Problem: for BaZrN2 (P4/nmm), which pressure brings the mean nearest-neighbour distance to 2.19 Å within 0.01 Å? Each trial is a PBEsol calculation in VASP 6.6.1. Runs are possible only at 0, 4, 8, 12 and 16 GPa.

A first run at 0 GPa yields 2.22 Å. Because pressure usually brings the atoms closer together, a result that is too high calls for 8 GPa next. It gives 2.17 Å.

A straight line through the last two runs reaches the target at about 4.8 GPa. The nearest available setting is 4 GPa, which gives 2.19 Å. The result meets the target 2.19 Å within the tolerance, so no further run is needed.